The question here is at which biaxial strain in the (0001) plane the minimum direct gap of Ga2InP3 (P3m1) reaches 1.78 eV, within 0.01 eV. We'll answer it with HSE06@PBE calculations in GPAW. The geometries come from an earlier relaxation with PBEsol. Keep in mind that the choices are 0, +0.5, +1 and +1.5 %. We can't do a run at any other setting.

The first run, at 0 %, gives 1.82 eV. Too high on the first try, and that was at the end of the range, so there is nothing further in that direction. We go to +1 %, which comes out at 1.74 eV.

A straight line through the last two runs hits the target at about +0.50 %. The nearest setting we can use is +0.5 %, which gives 1.78 eV. So we're within the tolerance, and that ends the search.